## Which biaxial strain in the (0001) plane gives Si7Sn (P3m1) the wanted mean nearest-neighbour distance

This exercise finds the biaxial strain in the (0001) plane giving Si7Sn (P3m1) a mean nearest-neighbour distance of 2.382 Å, within 0.001 Å. All runs are PET-MAD-S 1.6 calculations in UPET. Only the settings -2, -1, 0, +1 and +2 % are available for runs.

Starting at 0 % gives 2.388 Å. The value so far is too high. Since stretching a crystal usually moves its atoms apart, the next run uses -1 %. It gives 2.382 Å. This meets the target of 2.382 Å within the tolerance, and the search stops.